Choosing the thickness of a hydrogen-capped film with (110) faces for Si (diamond) to reach a set band gap

We want to find the thickness of a hydrogen-capped film with (110) faces at which Si (diamond) has a band gap of 2.24 eV, allowing a tolerance of 0.06 eV. The calculations use revTPSS in VASP 6.6.1. These calculations start from structures that had previously been relaxed with PBEsol. We were able to run the calculations at 3.8, 5.8, 7.7 and 9.6 Å, and at no other settings.

We begin at 5.8 Å, which yields 1.51 eV. The value is below the target. Since one run alone does not indicate the direction, we try 3.8 Å, which gives 2.21 eV. This is within the tolerance, and the search ends with two runs in total.